Selecting from crystals that contain aluminium by formation energy

Exercise: which of 16 crystals that contain aluminium has a formation energy of -0.3973 eV/atom, within 0.0300 eV/atom? The formation energy is calculated one candidate at a time with WC in ABINIT.

From earlier calculations, the candidates have the following mean nearest-neighbour distance:

```
candidate	structure	mean nearest-neighbour distance (Å)
AlInP2	P3m1	2.413
TaAl	Cmmm	2.806
TiAl	P4/mmm	2.798
AlW	Cmmm	2.685
MgAl	WC type	2.994
Al2Ir	antifluorite	2.537
NbAl3	I4/mmm	2.707
AlBiO3	P4mm	1.933
LiTiAlPd	F-43m	2.642
LiAlPtSn	F-43m	2.758
LiAlTe2	P3m1	2.751
AlSbP2	P3m1	2.431
LiHfAlPd	F-43m	2.716
MgAl	R-3m	2.975
NbAl	Cmmm	2.805
LiZrAlPd	F-43m	2.733
```

In earlier results for crystals that contain aluminium, crystals with a larger mean nearest-neighbour distance mostly have a higher formation energy. This rule, which applies to crystals that contain aluminium, directs the search. We begin with MgAl (WC type) and obtain 0.0416 eV/atom. The value exceeds the target, so the choice moves to a smaller mean nearest-neighbour distance. TiAl (2.798 Å) gives -0.4155 eV/atom. This crystal is the one sought, and the search ends.